Among 8 crystals of space group R-3m, we want one whose elastic constant C12 comes to 126.79 GPa, within 3.00 GPa. Calculations run one candidate at a time with MACE-MPA-0 in MACE 0.3.16. For each candidate, the mean nearest-neighbour distance from earlier calculations is as follows.

```
candidate	mean nearest-neighbour distance (Å)
Li2FeIrO4	2.10
Cd2AsCl	2.85
In2Ni3Cu3	2.58
FePd4	2.68
Al6C3O2	1.93
La2AgAu4Pb	3.07
AgAuPdSn	2.86
Ti3AlN4	2.07
```

For crystals of space group R-3m, earlier calculations suggest that the mean nearest-neighbour distance and the elastic constant C12 tend to move in opposite directions: a larger mean nearest-neighbour distance mostly means a lower elastic constant C12. That guides which candidate to try. Our first calculation is for FePd4 and gives 114.27 GPa. Below the target. In2Ni3Cu3 has a smaller mean nearest-neighbour distance, 2.58 Å, and gives 103.11 GPa. With In2Ni3Cu3, the result went the wrong way despite the rule of thumb. The mean nearest-neighbour distance is not the whole story, but we continue. With the result below the target, the search moves to a smaller mean nearest-neighbour distance and takes Li2FeIrO4 (2.10 Å), which gives 83.11 GPa. The step to Li2FeIrO4 went against expectations and away from the target. The mean nearest-neighbour distance alone does not decide the outcome, and we continue from here. Since that's too low, we look for a smaller mean nearest-neighbour distance. For Al6C3O2 the mean nearest-neighbour distance is 1.93 Å, and the result is 127.53 GPa. This is the crystal we were looking for, so the search stops here.